Selecting among crystals of four elements by effective electron mass

Which of 11 crystals of four elements has an effective electron mass of 0.10 mₑ, within 0.02 mₑ? We answer this by calculating the effective electron mass of one candidate after another with MS2 in GPAW. The calculations start from structures previously relaxed with PBE.

Earlier calculations provide the band gap of each candidate, listed as follows.

\begin{tabular}{lr}
\hline
candidate & band gap (eV) \\
\hline
ZrTi2SnO8 (Imm2) & 2.217 \\
MgZnCdSe3 (P3m1) & 1.410 \\
Ga4In4As3P5 (Cm) & 0.703 \\
Rb2Na2PBr (P4mm) & 0.599 \\
Mg5HgTe4Se2 (P3m1) & 0.969 \\
GaCuAsCl (I2\_12\_12\_1) & 0.355 \\
RbGeIBr2 (P4/mmm) & 0.483 \\
BaSrTeO (P4/mmm) & 1.466 \\
AlGa2BAs4 (Pm) & 0.829 \\
AlGaIn2O6 (P-6m2) & 1.786 \\
Li2TaNbO6 (P4/m) & 2.265 \\
\hline
\end{tabular}

For crystals of four elements, earlier results indicate that the effective electron mass is mostly larger where the band gap is larger. This trend guides the search.

1. Li2TaNbO6 is calculated first and gives an effective electron mass of 0.47 mₑ.
2. Since the result exceeds the target, the next candidate has a smaller band gap. This is Mg5HgTe4Se2 (0.969 eV), which gives 0.14 mₑ.
3. A straight line through the two most recent results meets the target at a band gap near 0.812 eV. The nearest remaining candidate, AlGa2BAs4 with 0.829 eV, gives 0.21 mₑ.
4. With AlGa2BAs4, the result departs further from the target, contrary to expectation. Factors other than the band gap therefore matter, and we continue. Being above the target, the result calls for a smaller band gap. The next candidate, RbGeIBr2 at 0.483 eV, gives 0.09 mₑ.

This crystal meets the target, and no further candidates are examined.